**Pressure as a control of the lattice parameter a in Mo (bcc)**

This section locates, by PBE calculations in GPAW 26.7.0, the pressure for which the lattice parameter a of Mo (bcc) equals 3.1393 Å within 0.0030 Å. Calculations are available only at 0, 5, 10 and 20 GPa.

We begin at 0 GPa, which gives 3.1591 Å. The value so far is too high. Since pressure usually shortens the lattice parameters, the next run used 10 GPa, which gave 3.1215 Å. The linear estimate from the last two runs places the target near 5.3 GPa. We run at 5 GPa, the closest available setting, and obtain 3.1396 Å. The result meets the target of 3.1393 Å within the tolerance, ending the search after three runs.